At what pressure does Zn2CdSe2S (P3m1) have a lattice parameter c of 9.8512 Å, within 0.0040 Å? This is determined by calculation, using Stillinger-Weber in LAMMPS. Calculations can only be run at the following settings: 0, 0.5, 1 and 1.5 GPa.

A first calculation at 0 GPa yields 9.8990 Å. With the current result too high, the search moves to 1 GPa, because pressure usually shortens the lattice parameters. The new value is 9.8508 Å. This is within tolerance of the target, so the search ends after two runs. For exactly 9.8512 Å, interpolation between the runs gives a setting of about 0.992 GPa.